The question is which share of Si replaced by Ge brings the volume per atom of Si (Ia-3) to 19.082 Å³, within 0.200 Å³. Each run uses PET-OMAD-S in UPET 0.3.1. Runs can be made at 0, 25, 62.5, 87.5 and 100 % and at no other settings.

A first calculation at 0 % yields 17.963 Å³. The first run used the extreme setting and gave a value that is too low, so only settings on one side remain. The next is 25 %, which gives 18.584 Å³. On a straight line through the last two points, the target lies at about 45 %. A run at the nearest setting, 62.5 %, gives 19.624 Å³. No setting meets the target of 19.082 Å³. It lies between the results of the neighbouring settings 25 % and 62.5 %, but neither is within tolerance. The closest is 25 %, at 18.584 Å³. A straight line between the two results reaches the target at about 43 %.